### Searching crystals that contain lanthanum for a target mean nearest-neighbour distance

We searched 10 crystals that contain lanthanum for one with a mean nearest-neighbour distance of 2.842 Å, within 0.040 Å. Each candidate was calculated in turn with PBEsol in VASP.

The table lists the mean atomic mass of each candidate, which was already known.

| candidate | mean atomic mass (u) |
|---|---|
| LaAl2Cu3O6 (C2/m) | 40.0 |
| La2CuAuSe4 (Pma2) | 106.8 |
| BaLaAg10 (Pmmm) | 112.9 |
| LaY2Al3O9 (Cm) | 36.1 |
| La2O3 (R-3c) | 65.2 |
| La3LuO6 (Pm) | 68.8 |
| La4Te3S (Pm-3m) | 121.3 |
| KLaTa2O6 (Fm-3m) | 63.6 |
| LaY2ScO6 (P3m1) | 45.8 |
| LaNdCl6 (P-6) | 62.0 |

The choice of candidates followed a trend from earlier results for crystals that contain lanthanum. In these, the mean atomic mass and the mean nearest-neighbour distance mostly rise together.

LaY2ScO6 was calculated first. It gives 2.243 Å. To raise the result, we chose La2CuAuSe4, whose mean atomic mass is higher (106.8 u). This gives 2.600 Å. The value is too low. The next candidate, La4Te3S, has a higher mean atomic mass of 121.3 u and gives 3.135 Å. The linear estimate for the mean atomic mass is 113.4 u. Among those left, BaLaAg10 is closest, at 112.9 u. Its value is 2.842 Å. Its value matches 2.842 Å within the tolerance, so this crystal is the one we looked for.